Candidates: 12 crystals of three elements. Target transverse speed of sound 1.85 km/s ± 0.10 km/s. One calculation per candidate, HSEsol, the unnamed code. Candidates with their known mean atomic mass:

| candidate | structure | mean atomic mass (u) |
|---|---|---|
| Y3InO6 | R3 | 48 |
| WSiGe | I4mm | 95 |
| CrMoP2 | P-6m2 | 52 |
| Ta6AlNi | Pm-3 | 146 |
| YInO3 | R3c | 50 |
| InCuSn | half-Heusler | 99 |
| CuPd2Sn | P4/mmm | 99 |
| ZrTaC2 | P-3m1 | 74 |
| InAuSn | half-Heusler | 144 |
| Y3CdN | Pm-3m | 79 |
| ZrNbC2 | P-3m1 | 52 |
| NiPd2Sn | P4/mmm | 98 |

For crystals of three elements, earlier results give a trend: where the mean atomic mass is higher, the transverse speed of sound is mostly lower. The choice of candidates follows this.

Began with CrMoP2, which gives 5.09 km/s. Above target. The next candidate, InAuSn, has a higher mean atomic mass of 144 u and returns 1.40 km/s. To bring the result up, InCuSn is calculated next, with a lower mean atomic mass of 99 u. It gives 1.86 km/s. Accepted as the crystal looked for. Total: three runs.